# Selecting a crystal from crystals of space group I4/mmm by its Fermi velocity

The aim is to find, among 11 crystals of space group I4/mmm, a crystal with a Fermi velocity of 4.2 ×10⁵ m/s, accepted within 0.2 ×10⁵ m/s. Each candidate is calculated separately with LDA, using Quantum ESPRESSO. Before these calculations, the structures had been relaxed with a different method, PBE.

Each candidate's mean atomic mass is already known. The table below lists these values.

| candidate | mean atomic mass (u) |
|---|---|
| LaC2 | 54.31 |
| Zr2Au | 126.47 |
| Ag2Pt | 136.94 |
| Au2Pt | 196.34 |
| Ni2Pt | 104.16 |
| Co2Ir | 103.36 |
| FeNi2 | 57.74 |
| MnAu2 | 149.63 |
| FeCo2 | 57.90 |
| In | 114.82 |
| Cu2Pt | 107.39 |

Previous results for crystals of space group I4/mmm point to a common trend, in which candidates with a higher mean atomic mass mostly have a higher Fermi velocity. This trend is used to pick the next candidate.

1. The first crystal to be calculated is FeCo2, and the result is 3.7 ×10⁵ m/s.
2. Since the value is too low, a candidate with a higher mean atomic mass is chosen next. This is Co2Ir, whose mean atomic mass is 103.36 u, and its result is 3.0 ×10⁵ m/s.
3. With Co2Ir, the result moved away from the target instead of toward it. The mean atomic mass is a useful guide but not a complete one, and the search continues. Because the value is too low, the search turns to Zr2Au, which has a higher mean atomic mass (126.47 u). The calculation gives 4.2 ×10⁵ m/s.

This crystal is the one that was looked for, so the search ends here.